Finding a target band gap among crystals of space group I-42d

Which of these 9 crystals of space group I-42d has a band gap of 1.11 eV, to within 0.10 eV? We find out by calculating candidates one after another with PBE in SIESTA 5.4.2.

The mean nearest-neighbour distance for each candidate is already known from earlier calculations:

```
candidate  mean nearest-neighbour distance (Å)
MgSiN2                                    1.86
CO2                                       1.41
InCuSe2                                   2.51
AlCuTe2                                   2.64
Zr2HfN4                                   2.07
Sc2CdS4                                   2.57
GeO2                                      1.80
GaInP2                                    2.46
AlAgTe2                                   2.70
```

For crystals of space group I-42d, earlier results point to a trend: as the mean nearest-neighbour distance goes up, the band gap mostly goes down. So a larger mean nearest-neighbour distance suggests a smaller band gap, and we pick accordingly.

Our first run is on Sc2CdS4, which gives 1.22 eV. Above target, so on to AlCuTe2, where the mean nearest-neighbour distance is larger (2.64 Å). It gives 1.12 eV. That matches the target of 1.11 eV, and the search ends with this crystal.